At which strain along [11-20] under uniaxial stress does the volume per atom of Te (P3_121) come to 32.05 Å³, within 0.02 Å³? We answer this with LDA calculations in CP2K 2026.2. Runs are available at -1.5, -0.75, 0, +0.75 and +1.5 % and at no other setting.

The search begins at 0 %, which gives 32.11 Å³. With the value too high, the study turns to the side that the physics favours, because stretching a crystal usually gives it more volume. It runs -0.75 % and obtains 32.01 Å³. No available setting meets the tolerance. The neighbouring settings -0.75 % and 0 % bracket the target of 32.05 Å³, yet both miss it. Of the two, -0.75 % comes closest at 32.01 Å³. Linear interpolation places the target at about -0.45 %.